Finding the biaxial strain in the (10-10) plane at which MgScGaO4 (R3m) reaches a target mean nearest-neighbour distance

The aim of this part is to find the biaxial strain in the (10-10) plane at which the mean nearest-neighbour distance of MgScGaO4 (R3m) reaches 1.9761 Å, to within 0.0009 Å, using PET-MAD-S 1.6 calculations in UPET 0.3.1. Only the settings 0, +1.5, +3 and +4.5 % were available for the runs.

Starting at +3 %, the calculation returns 1.9821 Å. Physics gives a clear hint here: stretching a crystal usually moves its atoms apart. With the value too high, the next setting to try was 0 %, and it produced 1.9703 Å. A straight line through the last two runs reaches the target at about +1.5 %, so the next run was made at the nearest available setting, +1.5 %, which gives 1.9758 Å. This is close enough to the target of 1.9761 Å, so the search ended after three runs.